I looked for the share of As replaced by Sb that brings the volume per atom of InAs (zinc blende) to 36.64 Å³, within 0.30 Å³, using PET-OMat-S in UPET 0.3.1. We can only run at 0, 25, 50, 75 and 100 %, which means the closest match among those is the best we can report.

First run: 50 %, giving 33.04 Å³.

That falls short of the target. To find the direction, the second run is at 100 %, giving 36.50 Å³.

That sits within the tolerance of the target, so no further runs are needed. Total: two runs.